Among 10 crystals that contain zirconium, one is sought whose band gap lies within 0.20 eV of 1.16 eV. The band gap is obtained candidate by candidate from SCAN calculations in GPAW 26.7.0. Each candidate's mean atomic mass, known beforehand, is given in the table below.

```
candidate          structure  mean atomic mass (u)
ZrCu2Au              Heusler                 103.8
ZrSO            half-Heusler                  46.4
BaZrO3      cubic perovskite                  55.3
ZrSeO           half-Heusler                  62.1
CaZrIn3Sn3              P4mm                 104.0
ZrO2                fluorite                  41.1
ZrTeO           half-Heusler                  78.3
MgZrTlIr               F-43m                 128.0
SrZrO3                   R3m                  45.4
LuZrHf2                 Pmm2                 155.8
```

Within crystals that contain zirconium, earlier work shows that a smaller band gap is mostly found together with a higher mean atomic mass, and candidates are chosen accordingly.

1. For BaZrO3, the first candidate, the band gap comes out at 3.75 eV.
2. The value lies above the target, so MgZrTlIr, whose mean atomic mass of 128.0 u is higher, is calculated next, giving 0.86 eV.
3. With the result below the target, CaZrIn3Sn3 follows, having a mean atomic mass of 104.0 u, which is lower. Its result is 0.00 eV.
4. The value for CaZrIn3Sn3 departs from the target rather than approaching it, so the mean atomic mass is only a partial guide. With the result below the target, ZrTeO follows, having a mean atomic mass of 78.3 u, which is lower. Its result is 0.89 eV.
5. A straight line through the last two results puts the target at a mean atomic mass of about 70.5 u. Of the candidates left, ZrSeO comes nearest (62.1 u), and it gives 1.28 eV.

The result falls within the tolerance of the target, so this is the crystal being sought.